Among 12 point defects in crystals that contain silicon, I looked for one with a substitution energy of 1.74 eV, within 0.10 eV, calculating one at a time with LDA in VASP. I have listed the distance to the site's neighbours for every candidate below, as known from earlier calculations.

```
candidate   crystal structure                      defect  mean distance to neighbours (Å)
ZnSiN2                   P3m1  In-doped, cell of 36 atoms                             2.07
TiSi2                    Cmcm  Ta-doped, cell of 30 atoms                             2.66
ZrTiW2Si4                Pmm2  Sb-doped, cell of 32 atoms                             2.90
PdPtSi2                Pmn2_1  Ge-doped, cell of 32 atoms                             2.63
LiZrSiP                P4/nmm  Zn-doped, cell of 32 atoms                             2.48
Si4SnC5                  P3m1   B-doped, cell of 40 atoms                             1.95
Si2GeN4                   R3m  Sb-doped, cell of 28 atoms                             2.01
SiC                  wurtzite  Ge-doped, cell of 36 atoms                             2.17
Si9Ge                     R3m  As-doped, cell of 40 atoms                             2.42
MgAl2InSi2             Pmn2_1  Ge-doped, cell of 24 atoms                             2.80
SiGeO4                 I4_1md   B-doped, cell of 36 atoms                             1.93
TiSi3C4                  P3m1   P-doped, cell of 32 atoms                             2.25
```

Earlier results for point defects in crystals that contain silicon show that those with a larger distance to the site's neighbours mostly have a lower substitution energy, so I used that to guide the choice.

The first candidate was P-doped TiSi3C4, and its substitution energy came out as 0.57 eV.

With the result too low, B-doped Si4SnC5 came next because of its smaller distance to the site's neighbours (1.95 Å). It gave 1.71 eV.

The target is met by B-doped Si4SnC5, with 1.71 eV, and the search needed two runs.